This entry searches 9 crystals of two elements for a shear modulus of 88 GPa within 3 GPa, calculating one candidate at a time by PET-MAD-S 1.6 in UPET.

The mean nearest-neighbour distance of each candidate is known from earlier calculations and is listed below.

```
candidate,structure,mean nearest-neighbour distance (Å)
Sn4Pb,I-4m2,2.870
CdSe,P3_221,2.667
Zr2Ta,P3m1,2.912
Li3Mg,Fm-3m,3.007
GeSn,wurtzite,2.661
NiP2,Pa-3,2.213
Ag3Pt,I4/mmm,2.859
CuRh3,Cu3Au type,2.661
TaNb5,P2/m,2.848
```

In earlier results for crystals of two elements, crystals with a larger mean nearest-neighbour distance mostly had a lower shear modulus. I rely on this when picking the next candidate.

I start with CdSe and obtain 19 GPa.

The value falls short of the target. Next comes NiP2, with a smaller mean nearest-neighbour distance of 2.213 Å, and it gives 86 GPa.

This crystal fits 88 GPa, and it ends the search after two runs.